Which of 11 crystals that contain tantalum has a maximum zone-centre phonon frequency without LO shift of 251.95 cm⁻¹, within 20.00 cm⁻¹? Candidates are calculated one at a time with PET-OMAD-S in UPET. The following bulk moduli come from earlier calculations on the candidates.

| candidate | bulk modulus (GPa) |
|---|---|
| Ta2WCN2 (Pm) | 308.8 |
| TiTa2VC4 (P2/m) | 281.9 |
| TaWMoAs3 (P-6m2) | 190.0 |
| TaNb3V2N6 (P-62m) | 304.4 |
| TiTaCu2 (Pmmm) | 149.3 |
| TaNbC2 (P-6) | 266.5 |
| TaNb3P4 (Pmm2) | 182.8 |
| TiTaSiC (R3m) | 180.4 |
| ZrTa2MoSi8 (C222) | 165.8 |
| TaNb2N3 (R32) | 302.4 |
| TaFeSb (half-Heusler) | 160.9 |

For crystals that contain tantalum, the maximum zone-centre phonon frequency without LO shift is mostly higher where the bulk modulus is higher, according to earlier results. The next candidate is chosen on this basis.

1. The first candidate is TaNb3V2N6, with a maximum zone-centre phonon frequency without LO shift of 651.07 cm⁻¹.
2. Too high. A candidate with a lower bulk modulus is next, TiTaSiC (180.4 GPa), which gives 688.51 cm⁻¹.
3. For TiTaSiC, the result moved the wrong way despite its bulk modulus, so the rule of thumb is not exact. The search goes on. Since the value is too high, the next candidate is TiTaCu2, whose bulk modulus is lower (149.3 GPa). Result: 255.12 cm⁻¹.

This is the crystal being looked for. The search ends after three runs.